Zr3TiO8 (I-42m): finding the biaxial strain in the (001) plane that gives the wanted in-plane stress

The task: find the biaxial strain in the (001) plane at which Zr3TiO8 (I-42m) has an in-plane stress of 3.610 GPa, within 0.700 GPa. We use PBE in the unnamed code for each run. The calculations can be done at -1.5, -0.75, +0.75 and +1.5 %. No other settings are available.

We start at −1.5 %. The result is −7.396 GPa.

With the value too low, we look to what we know: more stretching needs more tensile stress. This points to −0.75 %, which gives −3.620 GPa.

A straight line through the last two points meets the target at roughly +0.69 %. So we try +0.75 % next. The result is 3.463 GPa.

That falls within the tolerance. We are done after three runs.

Here are all the runs from above, in the order in which they were done.

| strain (%) | in-plane stress (GPa) |
|---|---|
| −1.5 | −7.396 |
| −0.75 | −3.620 |
| 0.75 | 3.463 |